In this search, the setting that changes is the biaxial strain in the (001) plane, and the goal is a minimum direct gap of 1.54 eV for AlGa3P4 (Amm2), within 0.01 eV. All runs use WC in GPAW 26.7.0. Before these calculations, each structure was relaxed with another method, PBEsol. Only the following settings can be computed: -1.5, -0.75, 0, +0.75 and +1.5 %.

A first calculation at 0 % yields 1.50 eV.
That is too low, and a single run does not show which way to move, so a second run is made at -0.75 %. It gives 1.52 eV.
Following a straight line through the latest two runs leads to roughly -1.50 %. At -1.5 %, the closest setting, the value is 1.54 eV.
That result lies within the tolerance, and the search ends here, after three runs.